Goal: find the pressure that brings the density of Ti (bcc) to 4.884 g/cm³, give or take 0.010 g/cm³. Method: PBE, code: VASP 6.6.1. Runs are possible only at 0, 1.5, 3 and 6 GPa.

The first run, at 0 GPa, gives 4.632 g/cm³. The value so far is too low. Since pressure raises the density, the next setting to try is 3 GPa, which gives 4.758 g/cm³. From the last two runs, a straight line predicts the target at roughly 6.0 GPa. The nearest setting on offer is 6 GPa. It yields 4.877 g/cm³. This is within the tolerance, and the search is complete after three runs.